To find the pressure at which the lattice parameter b of SnPb2Se3 (Pmmm) comes to 7.1926 Å, give or take 0.0080 Å, I did a series of PBEsol runs in VASP. I have 0, 1.5, 3 and 4.5 GPa to choose from when setting up runs, and nothing in between.

I started at 0 GPa, which gives 7.3519 Å. The result so far is too high. Since pressure usually shortens the lattice parameters, I moved to 3 GPa, which gives 7.2371 Å.

Drawing a straight line through the last two results puts the target near 4.2 GPa. So next is 4.5 GPa, giving 7.1903 Å. That is within the tolerance, so the search ends here.

Below is the full list of runs, in the same order as I carried them out.

| pressure (GPa) | b (Å) |
|---|---|
| 0 | 7.3519 |
| 3 | 7.2371 |
| 4.5 | 7.1903 |